# Screening crystals with the fcc structure by linear thermal expansion coefficient at 300 K

Using PET-OMAD-S in UPET, I calculate the linear thermal expansion coefficient at 300 K of 14 crystals with the fcc structure one at a time until one gives 16.50 ×10⁻⁶/K within 0.60 ×10⁻⁶/K.

The Debye temperature of each candidate is known from earlier calculations and is listed below.

```
candidate  elastic Debye temperature (K)
Al                                482.35
Pt                                185.89
Pd                                225.99
Tc                                403.91
Ag                                254.23
Fe                                705.03
Au                                125.97
Re                                359.22
Ru                                561.75
Pb                                 91.08
Sr                                133.97
Y                                 231.69
Rh                                519.22
Cu                                350.79
```

In earlier results for crystals with the fcc structure, the linear thermal expansion coefficient at 300 K mostly falls as the Debye temperature rises, so a higher Debye temperature points to a smaller linear thermal expansion coefficient at 300 K. I picked candidates on that basis.

Y comes first, and its linear thermal expansion coefficient at 300 K is 12.18 ×10⁻⁶/K. To bring the value up, I pick Au, with a lower Debye temperature (125.97 K), and get 16.72 ×10⁻⁶/K. It matches the target of 16.50 ×10⁻⁶/K, so the search ends with this crystal.